Which of 13 crystals that contain chromium has a mean nearest-neighbour distance of 2.674 Å (tolerance 0.030 Å)? Candidates are evaluated sequentially with SevenNet-l3i5 in SevenNet 0.13.0. Prior values of mean atomic mass for every candidate are given in the table below.

```
candidate  structure  mean atomic mass (u)
CrNiTe2         Imm2                    91
Zr2HfCrN4        R3m                    59
Cr3Rh          Pm-3n                    65
CrFeTe2         Pmma                    91
TiCrN2          Pmm2                    32
ZnCr4GeC2      P-6m2                    46
VCrO3            R3c                    30
MnCrS2        P4/mmm                    43
CuCrO2          C2/m                    37
NaCrSe2         R-3m                    58
CrF3            R-3c                    27
Cr3NiBi4       P-3m1                   131
ZrCr3N4         R-3m                    38
```

For crystals that contain chromium, a larger mean nearest-neighbour distance is mostly found together with a higher mean atomic mass, according to earlier results. Candidates are chosen accordingly.

Initial candidate: Cr3NiBi4, with 2.827 Å.

This is above the target, so the next candidate has a lower mean atomic mass: CrNiTe2, with a mean atomic mass of 91 u. It gives 2.680 Å.

This crystal meets the criterion. The search ends after two runs.